The question is at which pressure the density of Ti3Al2Mo3C4 (P-3m1) comes to 6.024 g/cm³, within 0.020 g/cm³. It is settled by r2SCAN calculations run in VASP 6.6.1. The settings open to us are limited to 0, 4, 8 and 12 GPa.

A first calculation at 12 GPa yields 6.225 g/cm³. Current result too high, and pressure raises the density, so the search moves to 4 GPa. Result: 6.013 g/cm³. Close enough to 6.024 g/cm³, and the search stops here. An interpolation between runs puts exactly 6.024 g/cm³ at about 4.42 GPa.